At which strain along [0001] under uniaxial stress does the minimum direct gap of Si3Ge3N8 (R3) come to 3.173 eV, within 0.001 eV? Calculations with PBEsol, performed in CP2K, are used to answer this. Only the following settings can be evaluated: -1.5, -0.75, 0, +0.75 and +1.5 %.

The starting point is 0 %. The result there is 3.147 eV.

The value is too low, and one run alone does not indicate the direction of change. A second run at +1.5 % gives 3.022 eV.

The step proved to be in the wrong direction. A run at −0.75 %, on the opposite side, yields 3.173 eV.

The result is close enough to the target, and the search stops after three runs.